At which strain along [001] under uniaxial stress does the minimum direct gap of H2O (P4_2nm) come to 9.846 eV, to within 0.004 eV? We answer this question with GLLB-SC calculations in GPAW. The crystal structures used here had previously been relaxed with r2SCAN+D3(BJ). The search is restricted to the settings at which runs can be performed, namely 0, +1.2, +2.4 and +3.6 %.

The calculation at 0 %, our starting point, gives 9.877 eV. The first run was made at the extreme setting, and the value obtained is too high. Only settings on one side remain, so +1.2 % is taken next. It gives 9.848 eV. This lies within the tolerance of the target, and the search ends here after two runs.